We ask at which strain along [110] under uniaxial stress the transverse strain of Cu3AsS4 (P-43m) reaches −0.6 %, within 0.1 %, and answer this with calculations using HSE06 in the unnamed code. We restrict the runs to -2, -1, +1 and +2 %, and no intermediate settings are computed.

We begin at +1 % and obtain −0.3 %. The search now has a value that is too high. Because a crystal that is stretched in one direction usually shrinks across it, it turns to +2 %, and this run produces −0.6 %. The value now falls within the tolerance, which ends the search after two runs.